This search looks for the strain along a shortest lattice vector under uniaxial stress at which HfVTe2Se2 (single layer) reaches a density of states near the Fermi level of 0.533 states/eV per atom, within 0.004 states/eV per atom. I ran the calculations with PBE in VASP 6.6.1. Only the settings -2, -1, 0, +1 and +2 % are open to me for calculations.

The first run, at 0 %, gave 0.507 states/eV per atom. The value is below the target. To find the direction, I tried +2 %, which gave 0.561 states/eV per atom. A straight line through the last two runs reaches the target at about +1.0 %. The nearest available setting is +1 %, which gave 0.534 states/eV per atom. The result lies within the tolerance of the target, so no further runs are needed.